Among 11 crystals that contain lithium, we look for one with a density of 4.902 g/cm³ ± 0.090 g/cm³. Candidates are calculated one by one with PET-MAD-S 1.6 in UPET. Known beforehand is the mean atomic mass of every candidate:

| candidate | structure | mean atomic mass (u) |
|---|---|---|
| LiLaSi3 | I4mm | 46 |
| LiMgSn | half-Heusler | 50 |
| LiGa | Fd-3m | 38 |
| NaLi5 | P-3m1 | 10 |
| Li2HgSiTeSe3 | Cm | 76 |
| Cs2LiGaHF5 | Cm | 44 |
| LiBiF6 | R-3 | 41 |
| Li5Bi | R32 | 41 |
| LiGaPdH6 | P-31c | 21 |
| Li3BrCl2 | Immm | 29 |
| Li2SiF6 | P321 | 17 |

For crystals that contain lithium, a higher mean atomic mass has mostly gone with a higher density in earlier results, and the choice follows this.

First candidate: Li3BrCl2, with 2.638 g/cm³.

The value falls short of the target, so the choice moves to a higher mean atomic mass. LiMgSn (50 u) gives 3.765 g/cm³.

A linear estimate puts the target at a mean atomic mass of about 71 u. Li2HgSiTeSe3, at 76 u, is the nearest remaining candidate and gives 4.926 g/cm³.

This crystal meets the target 4.902 g/cm³, and the search ends.